Screening of crystals that contain indium for a target longitudinal speed of sound

We searched 10 crystals that contain indium for a crystal whose longitudinal speed of sound equals 7.677 km/s to within 0.200 km/s, calculating one candidate at a time with MACE-MPA-0 in MACE. The table below lists the mean atomic mass, known in advance for each candidate.

\begin{tabular}{lrr}
\hline
candidate & structure & mean atomic mass (u) \\
\hline
Ga2In2SiO8 & C2/m & 40.4 \\
Mg2InTlH6 & P4/mmm & 37.4 \\
Mg2InCuS4 & I-42m & 44.4 \\
In2CdTe2Se2 & Ama2 & 107.9 \\
AlGa2In3As4P2 & C222 & 72.7 \\
In2NiCuAg4 & Pmm2 & 97.9 \\
Al2GaInO6 & P-3m1 & 33.5 \\
ScInSiSnO7 & P1 & 38.1 \\
Al5InP4N2 & Pm & 33.5 \\
MgZnAl3InO8 & Cm & 29.5 \\
\hline
\end{tabular}

Earlier results for crystals that contain indium had shown a tendency for those with a higher mean atomic mass to have a lower longitudinal speed of sound, and the search made use of this.

A first calculation for Ga2In2SiO8 yielded a longitudinal speed of sound of 6.432 km/s.

The value was below the target. A crystal with a lower mean atomic mass, MgZnAl3InO8 at 29.5 u, was calculated next and yielded 7.638 km/s.

This crystal was therefore the one sought, and the search ended.